### FeCoN2 (P-4m2): the biaxial strain in the (001) plane at which a target maximum zone-centre phonon frequency without LO shift is reached

It is to be determined at which biaxial strain in the (001) plane a maximum zone-centre phonon frequency without LO shift of 674 cm⁻¹ ± 1 cm⁻¹ is obtained for FeCoN2 (P-4m2). PBEsol calculations are run in VASP for this. Runs can be performed at the following settings only: 0, +0.8, +1.6 and +2.4 %.

At +2.4 %, a value of 661 cm⁻¹ is found in the first run.

Too low a value was returned by the first run, made at an extreme setting. This left settings on a single side, of which +0.8 % was taken next. It gave 674 cm⁻¹.

This result is accepted, as it falls within the tolerance of the target. The search required two runs.